# ZrTiO4 (C2/m): biaxial strain in the (010) plane for a specified density

For ZrTiO4 (C2/m), the biaxial strain in the (010) plane giving a density of 4.170 g/cm³, within 0.006 g/cm³, is located through r2SCAN calculations in the unnamed code. The answer must come from runs at -0.75, 0, +0.75 and +1.5 %, since these are the only settings that can be computed.

A first calculation at 0 % yields 4.211 g/cm³. The current value is too high, and stretching a crystal usually lowers its density. The search therefore moves to +1.5 %. The result there is 4.135 g/cm³.

A straight line through the last two runs reaches the target near +0.81 %. The nearest available setting, +0.75 %, gives 4.172 g/cm³. That meets the target within the tolerance. The search stops here after three runs.